We want to find, among 14 crystals that contain sulfur, one with a band gap of 0.72 eV, give or take 0.10 eV. Candidates are calculated one after another with r2SCAN+D4 in the unnamed code.

The table below gives the mean atomic mass of each candidate, which is already known.

```
candidate     structure  mean atomic mass (u)
PbS           rock salt                   120
BeSO4               I-4                    18
Li2S       antifluorite                    15
Cu2ZnSnS4         I-42m                    55
Sn2S3              Pnma                    67
CuInS2     chalcopyrite                    61
WS2                 R3m                    83
PbS                Cmcm                   120
SiS2               Ibam                    31
ZnS         zinc blende                    49
SiS2              I-42d                    31
La2S3              Pnma                    75
Cu2ZnSnS4        Pmn2_1                    55
CdS           rock salt                    72
```

Earlier results for crystals that contain sulfur show that those with a higher mean atomic mass mostly have a smaller band gap, which guides the choice. The search begins with ZnS, giving 2.75 eV. The result is too high. Choosing a higher mean atomic mass, we take WS2, whose mean atomic mass is 83 u, and get 1.25 eV. Too high, then, so we look for a higher mean atomic mass and pick PbS (rock salt) (120 u). The result is 0.63 eV. This is the crystal in question, found after three runs.